For Sr6Li2SbAsO12 (R-3) we ask which biaxial strain in the (11-20) plane gives a mean nearest-neighbour distance of 2.099 Å within 0.001 Å. The answer comes from a series of PBEsol calculations carried out in the unnamed plane-wave code. We can only run the calculation at the following settings: -1.6, -0.8, 0, +0.8 and +1.6 %.

The first run, at 0 %, gives 2.090 Å. The current value is too low, and since stretching a crystal usually moves its atoms apart, we choose +1.6 % for the next run. It yields 2.099 Å. This is close enough to 2.099 Å, so the search is complete after two runs.